**Picking a crystal by its minimum direct gap from crystals that contain silicon**

The task: among 9 crystals that contain silicon, find one with a minimum direct gap of 1.1 eV, within 0.2 eV. Each candidate takes an HSE06@PBE calculation in GPAW 26.7.0, run one after another. The structures themselves were relaxed with PBE, not with the method used for the values.

We already have the mean atomic mass for all of them, as listed below.

```
candidate	mean atomic mass (u)
Na2MgSi2O6 (R-3)	20.2
SiGeO4 (P-3m1)	27.5
YTaSi2O8 (I-4m2)	37.8
Si3Sn (R3)	50.7
Si3Ge (Imm2)	39.2
HfSi2SnO8 (Immm)	40.1
SiGe2SnO8 (Cmm2)	35.0
Hf2SiGeO8 (Cmmm)	48.8
Si2GeS6 (C222)	35.7
```

Earlier results for crystals that contain silicon show that those with a higher mean atomic mass mostly have a smaller minimum direct gap. We use this to guide the choice.

1. Candidate one is Si2GeS6, and its minimum direct gap is 2.3 eV.
2. This lies above the target. A crystal with a higher mean atomic mass comes next, namely HfSi2SnO8 (40.1 u), and the result is 4.1 eV.
3. This is a step in the wrong direction: HfSi2SnO8 breaks the rule of thumb. More than mean atomic mass matters here, and we keep looking. Since the value is too high, the next candidate has a higher mean atomic mass: Si3Sn with 50.7 u, giving 0.9 eV.

That is close enough to the target of 1.1 eV, so this crystal is the answer.